**The search for a specified density among crystals that contain tellurium**

Which of 12 crystals that contain tellurium has a density of 6.604 g/cm³, to within 0.100 g/cm³? To answer this, the density is calculated for one candidate at a time, with LDA in VASP.

The candidates, with their known mean atomic mass, are listed in the following table.

```
candidate    structure  mean atomic mass (u)
AlGaAg2Te4         I-4                102.86
LiFeTeS           P3m1                 55.61
GeSnTe2             Cm                111.63
In4TeSe2S          R3m                 97.11
SbAs5Te5Se4         Cm                 96.68
NiPtTe2            R3m                127.24
Zn2TeSe           P3m1                 84.33
AlCoTeSe          P3m1                 73.12
NbWTe2Se2         P3m1                114.98
Ga2CdTe4           I-4                108.89
Mg4TeSe2S         Amm2                 51.85
AlBiTeO2          I4mm                 79.11
```

Since earlier results for crystals that contain tellurium show the density mostly to be higher when the mean atomic mass is higher, the candidates are chosen with this in mind.

The first candidate is Zn2TeSe, whose density comes out as 5.745 g/cm³.

That is too low, so the next candidate is a crystal with a higher mean atomic mass: SbAs5Te5Se4, whose mean atomic mass is 96.68 u. It gives 6.274 g/cm³.

Assuming a straight line through the last two results gives an estimated mean atomic mass of 104.38 u. Of the candidates still open, AlGaAg2Te4, with 102.86 u, is closest. It gives 5.879 g/cm³.

Here the rule of thumb fails, as AlGaAg2Te4 is further from the target. Since mean atomic mass is not all that counts, we proceed with the search. Since the value falls short of the target, the next candidate should have a higher mean atomic mass. This is GeSnTe2, at 111.63 u, which yields 6.646 g/cm³.

This crystal meets the requirement, and the search is complete.